**Search over pressure for a prescribed mean nearest-neighbour distance of Ga2O3 (R-3c)**

The question is at which pressure the mean nearest-neighbour distance of Ga2O3 (R-3c) equals 1.9449 Å, to within 0.0009 Å. It is answered by PBE calculations carried out in VASP 6.6.1. Runs are available only at the following settings: 0, 1.5, 3 and 6 GPa.

Starting at 0 GPa, the result is 1.9546 Å. Because pressure usually brings the atoms closer together, and the value obtained so far is too high, the search moves to 1.5 GPa. This run gives 1.9497 Å. From a linear estimate the target lies at about 3.0 GPa. At 3 GPa, the nearest available setting, the value is 1.9450 Å. The result agrees with the target of 1.9449 Å within the tolerance. The search is complete after three runs.